### Search among crystals that contain vanadium for a target density

Among 13 crystals that contain vanadium, a crystal with a density of 5.54 g/cm³ (tolerance 0.09 g/cm³) is sought. Each candidate is calculated separately with PBE+D3(BJ) in the unnamed plane-wave code. For guidance, the previously known mean atomic mass of each candidate is listed.

```
candidate          mean atomic mass (u)
ScVTe2Se2 (P-6m2)                 84.84
VReS4 (P-3m1)                     60.90
V2Sn2SeS7 (P3m1)                  53.56
V2W2Se7S (P3m1)                   87.87
VSnS4 (C2/m)                      49.65
VBiSe4 (Cmcm)                     95.97
VAsCl (Amm2)                      53.77
VSnSeS3 (P2_1/m)                  57.47
Ta3VS8 (P3m1)                     70.86
Ti2V2SeS7 (P3m1)                  41.75
VWSeS3 (P3m1)                     68.32
V2Se3S (P-3m1)                    61.81
VSeS (P-3m1)                      53.99
```

Among crystals that contain vanadium, a higher mean atomic mass has mostly gone with a higher density in earlier results. The next candidate is chosen on this basis.

The first candidate is VSnS4. Its density is 4.22 g/cm³. Since the value falls short of the target, the search moves to a higher mean atomic mass. Ta3VS8, at 70.86 u, gives 6.57 g/cm³. A straight line through the last two results puts the target at a mean atomic mass of about 61.56 u. Of the remaining candidates, V2Se3S (61.81 u) comes nearest. It gives 5.54 g/cm³. This crystal meets the criterion, which concludes the search.